Which of 12 crystals of three elements has an effective electron mass of 0.42 mₑ, within 0.10 mₑ? I calculated the effective electron mass with PBEsol in Quantum ESPRESSO, one candidate at a time.

For each candidate, the minimum direct gap is known from earlier calculations. Here are the values.

| candidate | minimum direct gap (eV) |
|---|---|
| TaFeSb (half-Heusler) | 1.54 |
| Al3GaSb4 (P-4m2) | 0.85 |
| BaSeS (Cc) | 1.00 |
| PtSnO4 (P2/m) | 0.90 |
| CsKS (half-Heusler) | 2.61 |
| NaNbO3 (R3c) | 2.69 |
| YGa5N6 (Cm) | 1.79 |
| SrWO4 (I4_1/a) | 4.38 |
| BiSbO4 (C2/c) | 2.75 |
| RbLiF2 (C2/c) | 6.39 |
| LiSbTe2 (R-3m) | 0.72 |
| Al2GaSb3 (P3m1) | 0.51 |

In earlier results for crystals of three elements, a larger minimum direct gap is mostly paired with a larger effective electron mass. I used that pattern to decide which candidate to try.

First up is Al2GaSb3, with an effective electron mass of 0.05 mₑ. Since the value is too low, I chose BaSeS, with a minimum direct gap of 1.00 eV, which is larger. The result is 0.26 mₑ. A linear estimate points to a minimum direct gap of roughly 1.37 eV. Among the remaining crystals, TaFeSb is closest at 1.54 eV, and its result is 0.34 mₑ. That meets the target of 0.42 mₑ, so this crystal is the one.